This search goes through 14 crystals of space group C2 to find one with a density of 1.614 g/cm³, within 0.300 g/cm³. The density is calculated for one candidate at a time, using PET-OMAD-S in UPET 0.3.1. Known mean atomic mass of the candidates:

| candidate | mean atomic mass (u) |
|---|---|
| Sc2GeTe2Se2 | 82.2 |
| TeSe5 | 87.1 |
| ScTaGePb3 | 153.4 |
| NaLiTa2Ge2O10 | 43.6 |
| NaLiC2 | 13.5 |
| Ta4AsP3 | 111.5 |
| AlIn3As2P2 | 72.9 |
| Cd2SiGeAs2P2 | 67.2 |
| ScInSi2O7 | 29.8 |
| Li2In4Bi2Se3S | 96.7 |
| Sb2AsPO10 | 36.4 |
| ZrHf2TiNb2N6 | 63.8 |
| Zn4SiGe3As8 | 69.2 |
| SiGeO4 | 27.5 |

In earlier results for crystals of space group C2, the crystals with a higher density were mostly the ones with a higher mean atomic mass, so we use the mean atomic mass to guide the search.

Starting with AlIn3As2P2, we get 4.779 g/cm³.

That is too high. The next candidate, Sb2AsPO10, has a lower mean atomic mass (36.4 u) and gives 4.597 g/cm³.

To bring the value down, we choose a crystal with a lower mean atomic mass, namely NaLiC2 (13.5 u). The result is 1.488 g/cm³.

This crystal meets the target of 1.614 g/cm³ within the tolerance, and the search ends.